## Tuning the mean nearest-neighbour distance of BeSe (zinc blende) by strain along [111] under uniaxial stress

At which strain along [111] under uniaxial stress does the mean nearest-neighbour distance of BeSe (zinc blende) reach 2.184 Å, within 0.001 Å? Calculations with LDA in GPAW answer the question. Calculations are available only at -1.5, -0.75, 0, +0.75 and +1.5 %.

The first run, at 0 %, gives 2.203 Å. The value found up to this point is too high. Stretching a crystal usually moves its atoms apart, so the search moves to -0.75 %, where the result is 2.193 Å. By a linear estimate from the last two runs, the target lies at about -1.43 %. The closest setting that can be used is -1.5 %, and it gives 2.184 Å. The result is within the tolerance, and with that the search is complete after three runs.